Calculations with SevenNet-0 in SevenNet are used to find which of 11 crystals with the zinc-blende structure has an elastic constant C44 of 72.47 GPa to within 3.00 GPa, treating one candidate at a time.

Values of the mean nearest-neighbour distance from earlier calculations are available for all candidates and are collected below.

| candidate | mean nearest-neighbour distance (Å) |
|---|---|
| CdSe | 2.6899 |
| SnC | 2.2022 |
| SiC | 1.8959 |
| TiC | 2.0561 |
| ScN | 2.1207 |
| MgTe | 2.8194 |
| AlP | 2.3832 |
| BP | 1.9624 |
| InSb | 2.8730 |
| GaP | 2.3848 |
| InN | 2.1905 |

Earlier results show a trend for crystals with the zinc-blende structure: those with a larger mean nearest-neighbour distance mostly have a lower elastic constant C44. Candidates are chosen with this in mind.

Beginning with GaP, the calculation yields an elastic constant C44 of 32.07 GPa.

This is below the target, so a crystal with a smaller mean nearest-neighbour distance is taken next. The choice is ScN, whose mean nearest-neighbour distance is 2.1207 Å, and it gives 72.46 GPa.

The crystal thus meets the target of 72.47 GPa, and the search concludes.